I look for a density of 3.269 g/cm³, within 0.100 g/cm³, among 12 crystals of space group P3m1 that contain phosphorus. The calculations are done with PET-OMAD-S in UPET, one crystal at a time. What I have to start with is the mean atomic mass of each candidate, listed below.

```
candidate   mean atomic mass (u)
Ga4PN3                     43.99
GaAlP2                     39.66
Al3InAs2P2                 50.94
LuAlP2                     65.97
AlGaBP3                    33.41
TaWPC                     101.94
AlIn4BP6                   56.91
Mg2BeAsP                   32.70
B2SbP                      43.59
Al3P2N                     26.15
Ga3InB2P6                  44.29
In2PN                      68.66
```

Earlier results for crystals of space group P3m1 that contain phosphorus show that those with a higher mean atomic mass mostly have a higher density. I use this to guide my choice.

1. The first candidate is Mg2BeAsP. It gives 3.083 g/cm³.
2. Too low, then. I move to AlGaBP3, whose mean atomic mass is higher at 33.41 u, and get 3.218 g/cm³.

The result lies within the tolerance of the target, which makes this the crystal I wanted.